Target: a minimum direct gap of 6.16 eV for AlN (wurtzite), within 0.04 eV, reached by adjusting the biaxial strain in the (0001) plane. Method: G0W0@PBE, in VASP 6.6.1. The geometries come from a prior relaxation with PBEsol, a method other than the one used for the properties. We can perform runs at -2, -1, 0, +1 and +2 %, but at no other settings.

The first run, at 0 %, gives 5.72 eV. A second run at +1 % is needed, as the value is too low and one point alone cannot show which way to go. It yields 5.66 eV. This went the wrong way. A run on the opposite side, at −1 %, gives 5.93 eV. A linear estimate from the last two points puts the target near −2.7 %, so the run is made at −2 %, the closest setting available, and gives 6.15 eV. The result lies close enough to the target of 6.16 eV, and the search stops after four runs.

Each run mentioned above appears once in the table below, in the order of execution.

```
strain (%)  minimum direct gap (eV)
0                              5.72
1                              5.66
−1                             5.93
−2                             6.15
```